**Biaxial strain in the (0001) plane and the density of LaGa2 (P6/mmm)**

The aim is to find the biaxial strain in the (0001) plane at which the density of LaGa2 (P6/mmm) reaches 6.397 g/cm³, within 0.007 g/cm³. Calculations with r2SCAN in VASP are used to answer this. Runs can be carried out at -0.5, 0, +0.5 and +1 %, and at no other settings.

The first run, at -0.5 %, gives 6.492 g/cm³.

As the result is too high and stretching a crystal usually lowers its density, the search moves to 0 %. That run gives 6.446 g/cm³.

A straight line through the last two runs reaches the target at about +0.53 %. The nearest available setting is +0.5 %, which gives 6.400 g/cm³.

This lies within the tolerance, and the search ends.